On the strain along [110] under uniaxial stress required for a prescribed volume per atom of AlP (zinc blende)

The aim is to identify the strain along [110] under uniaxial stress for which AlP (zinc blende) exhibits a volume per atom of 20.41 Å³ within 0.03 Å³. The calculations employ PBEsol as implemented in VASP 6.6.1. Runs could be performed exclusively at -4.5, -3, -1.5 and 0 %, and no intermediate settings were considered.

An initial calculation at 0 % yields 20.47 Å³. The value obtained so far is too high. Since stretching a crystal usually gives it more volume, the next run used -3 %, which gave 20.16 Å³.

With the target enclosed by the results at -3 % and 0 %, we proceed to -1.5 %, which lies between them, and obtain 20.32 Å³. Although -1.5 % and 0 % are neighbouring settings whose results enclose the target of 20.41 Å³, both remain outside the tolerance. The search therefore ends without a match. The closest result, 20.47 Å³, belongs to 0 %, and interpolation suggests that the target would be reached at about -0.6 %.